The problem is to find which of 16 crystals of space group P-4m2 has a Debye temperature of 186 K, within 9 K. The Debye temperature is calculated with PET-OMat-S in UPET 0.3.1, for one candidate at a time. The mean nearest-neighbour distance of each candidate is known from earlier calculations and is listed in the following table.

```
candidate     mean nearest-neighbour distance (Å)
Li2FeTe2                                   2.7298
MnCoPd3Pt3                                 2.7411
Zn3CdSe4                                   2.5154
Ga2In4Sb3As3                               2.6683
Zn2TeSe                                    2.5547
InBP2                                      2.1836
Li2TiCoAs2                                 2.5622
SiC3                                       1.6992
VFeNi3Pt3                                  2.6156
La2O3                                      2.4209
TaW7                                       2.6266
Co2PCl                                     2.2177
InAlSb2                                    2.7532
MgMnTe2                                    2.7670
ZnHgSe2                                    2.5762
Al2SbAs                                    2.5594
```

Among crystals of space group P-4m2, a larger mean nearest-neighbour distance has mostly gone together with a lower Debye temperature in earlier results. We use this tendency to choose among the candidates. The search starts at Al2SbAs, whose calculated Debye temperature is 321 K. As the result is too high, we proceed to Ga2In4Sb3As3, whose mean nearest-neighbour distance of 2.6683 Å is larger. The calculation gives 219 K. Assuming a straight-line relation between the last two results, we arrive at a mean nearest-neighbour distance of about 2.7035 Å. Taking Li2FeTe2, at 2.7298 Å the nearest remaining, we find 187 K. The value is within the tolerance of the target, and this crystal is the one sought.